Question: which of 11 crystals that contain hafnium has a density of states near the Fermi level of 0.6 states/eV per atom, within 0.1 states/eV per atom? The density of states near the Fermi level is calculated with PBE in VASP, one candidate at a time. The candidates and their mean nearest-neighbour distance, taken from earlier calculations:

```
candidate     structure  mean nearest-neighbour distance (Å)
ZrHf3N4           Pm-3m                               2.2751
ZrHf2C3           P-3m1                               2.3297
Hf2Ni2Sn         P4/mbm                               2.6415
ZrHf2BC2           P3m1                               2.3422
LaHfFe4Si4         C2/m                               2.3916
HfCoNiSi2         I-4m2                               2.3822
Hf4C3N            Pm-3m                               2.3096
Zr2HfAl3Ni3        Amm2                               2.5773
Hf2TiC2N           I4mm                               2.2290
Zr3Hf        Cu3Au type                               3.1922
HfNi5             F-43m                               2.4850
```

Earlier results for crystals that contain hafnium show that those with a larger mean nearest-neighbour distance mostly have a higher density of states near the Fermi level. This guides the choice of candidates.

The first candidate is Hf4C3N. Its density of states near the Fermi level comes out as 0.2 states/eV per atom. Below target, so the next choice is HfNi5, with a larger mean nearest-neighbour distance of 2.4850 Å. It yields 1.1 states/eV per atom. Linear estimate from the last two points: target at a mean nearest-neighbour distance of about 2.3876 Å. Closest remaining candidate: LaHfFe4Si4, at 2.3916 Å. Result: 0.8 states/eV per atom. By a linear estimate, the target corresponds to a mean nearest-neighbour distance of roughly 2.3293 Å. Of those left, ZrHf2C3, at 2.3297 Å, is the closest and yields 0.1 states/eV per atom. From the last two results, a linear estimate places the target at a mean nearest-neighbour distance of about 2.3739 Å. The candidate nearest to this is HfCoNiSi2, with a mean nearest-neighbour distance of 2.3822 Å. It gives 0.6 states/eV per atom. This meets the target within the tolerance, and the search among the crystals ends here.